Which of 8 crystals of space group P3m1 has a net spin moment per atom of 1.0 μB, within 0.1 μB? To find out, we calculate the net spin moment per atom with PBE in FLEUR, one candidate at a time. From previous calculations, the candidates have these values of density of states near the Fermi level:

```
candidate    DOS within 0.2 eV of the Fermi level (states/eV per atom)
MnCoPd                                                             1.3
CoCu5Ag2                                                           0.5
TiCrC                                                              0.9
Mn2Hg2Te3Se                                                        0.4
Fe2Co7Pt                                                           1.0
Fe2Co7Pd                                                           1.0
Fe2Co7Ni                                                           1.0
Co3Cu2                                                             0.8
```

For crystals of space group P3m1, earlier results show that density of states near the Fermi level and net spin moment per atom tend to rise together: a higher density of states near the Fermi level mostly means a larger net spin moment per atom. We use this to pick the next candidate.

We start with Mn2Hg2Te3Se, which comes out at 0.7 μB.

Since the value falls short, we look for a higher density of states near the Fermi level and choose Co3Cu2, with 0.8 states/eV per atom. Its result is 1.0 μB.

That matches the target of 1.0 μB, so this crystal is the one the search was after.